The goal is to find the pressure at which the volume per atom of ScInN2 (R-3m) comes to 11.66 Å³, give or take 0.02 Å³. The tool for this is PET-MAD-S 1.6, run in UPET. The calculations could be run only at 0, 2, 4 and 8 GPa.

At 2 GPa, the first calculation yields 11.79 Å³.

So far the value is too high. Physics tells us that pressure lowers the volume per atom. That points the search toward 4 GPa. The run there gives 11.67 Å³.

That is within the tolerance, so the search ends here.